At which biaxial strain in the (0001) plane does the volume per atom of NaInO2 (R-3m) reach 13.074 Å³, within 0.020 Å³? Runs with PBE in VASP 6.6.1 answer this. Only the settings 0, +0.8, +1.6 and +2.4 % are available for calculation, and no values in between can be run.

Starting at 0 %, the result is 12.940 Å³.

It is known that stretching a crystal usually gives it more volume. Because the current value is too low, the next run used +1.6 % and obtained 13.238 Å³.

By a straight line through the last two runs, the target lies at about +0.72 %. Taking the nearest setting, +0.8 %, the result is 13.088 Å³.

Since the result is within the tolerance, the search ends.